### Control of the change in volume per atom of Hf3N2O3 (Cmcm) by the pressure

To find where the change in volume per atom of Hf3N2O3 (Cmcm) equals -3.083 % within 0.100 %, we vary the pressure and calculate each setting with PBE in VASP. We compute this quantity only at 2, 4, 6 and 8 GPa.

We start at 8 GPa and obtain -3.928 %.

The search starts at one end of the range, where the value turns out too low. The remaining settings all lie on one side, and the run with 4 GPa returns -2.067 %.

A linear estimate from the last two runs puts the target near 6.2 GPa, so we run at 6 GPa, the closest available setting, and obtain -3.020 %.

This run satisfies the tolerance and completes the search.